Selecting among crystals of space group C2/m that contain arsenic by Debye temperature

Task: find which of 12 crystals of space group C2/m that contain arsenic has a Debye temperature of 307.2 K, within 10.0 K. Debye temperature is calculated one candidate at a time with PET-OMat-S in UPET 0.3.1.

The candidates and their volumes per atom, from earlier calculations:

| candidate | volume per atom (Å³) |
|---|---|
| Ba3Cu2As4 | 27.975 |
| NbAs2 | 18.588 |
| CaBe2AsP | 16.969 |
| Sr2CaMgCu4As4 | 20.577 |
| Na4PdPtAs4 | 22.953 |
| Ni2PbAs2H2O10 | 11.493 |
| Na4NiPdAs4 | 22.247 |
| K4NiPdAs4 | 28.299 |
| Li4NiPdAs4 | 17.680 |
| In2WMoAs2 | 18.257 |
| MgAs2O6 | 13.107 |
| Ru3OsAs8 | 17.246 |

Among crystals of space group C2/m that contain arsenic, a larger volume per atom has mostly gone with a lower Debye temperature in earlier results. The search uses this to choose candidates.

Starting with Ru3OsAs8, the calculated Debye temperature is 434.1 K. The value is too high. Na4NiPdAs4, whose volume per atom is larger at 22.247 Å³, gives 217.5 K. A straight line through the last two results puts the target at a volume per atom of about 20.176 Å³. Closest among those left is Sr2CaMgCu4As4 (20.577 Å³), which gives 313.1 K. The target is met within the tolerance, and this crystal ends the search.